**Tuning the volume per atom of NaS (P-62m) by varying the share of Na replaced by Li**

Using PET-OMat-S in UPET 0.3.1, we searched for the share of Na replaced by Li at which the volume per atom of NaS (P-62m) came to 19.58 Å³, within 0.30 Å³. Calculations could be done only for the settings 0, 33.3, 66.7, 83.3 and 100 %, and no values between or beyond these were available.

A first run was made at 100 %. It gave 16.79 Å³.

With the first result too low at the outermost setting, only one direction was left to search. I then ran 83.3 %, and it gave 17.90 Å³.

A linear estimate based on the last two runs gave about 58 %. The run at the nearest available setting, 66.7 %, gave 19.39 Å³.

This result was close enough to the target of 19.58 Å³, and the search was stopped after three runs.